Goal: a volume per atom of 44.43 Å³ for CsSnI3 (cubic perovskite), within 0.70 Å³, by adjusting the pressure. Calculations: r2SCAN, the unnamed code. The only settings available for runs are -2, -1, 0, 0.3, 0.7, 1.5, 3, 5, 7.5 and 10 GPa.

I began with 0 GPa and got 48.25 Å³.

The result so far is too high. Since pressure lowers the volume per atom, I moved to 5 GPa, which gives 40.03 Å³.

By a straight line through the two latest results the target lies at about 2.32 GPa. At 3 GPa, the closest available, I get 42.43 Å³.

Drawing a straight line through the last two results puts the target near 1.33 GPa. So next is 1.5 GPa, giving 44.82 Å³.

The target of 44.43 Å³ is met within the tolerance, and the search stops.